For a set of 12 crystals of space group P4mm, the task is to find one with a formation energy of −1.715 eV/atom, within 0.080 eV/atom. Candidates are calculated one by one with rVV10 in the unnamed plane-wave code.

Earlier calculations provide the mean nearest-neighbour distance of each candidate, as listed below.

```
candidate,mean nearest-neighbour distance (Å)
Ge3Sn5O8,2.189
MgSn3O4,2.166
Cu3Sn5O8,2.109
Ca2GeSnF8,2.194
MgCd3Sn2Se6,2.794
HfGe3Sn2O9,2.087
MgCd3Sn2S6,2.658
Cd3CuSn2O6,2.210
GeSnPb2F8,2.265
CdPbSe2,2.822
Cd3Sn5O8,2.236
CdPbO2,2.311
```

Among crystals of space group P4mm, a larger mean nearest-neighbour distance has mostly come with a higher formation energy in earlier results. The search used this to decide which candidate to try.

The first calculation, for Ge3Sn5O8, gives −1.346 eV/atom. Because this is too high, we move to a smaller mean nearest-neighbour distance and calculate HfGe3Sn2O9, whose mean nearest-neighbour distance is 2.087 Å. This gives −1.707 eV/atom. This crystal meets the target within the tolerance, which ended the search after two runs.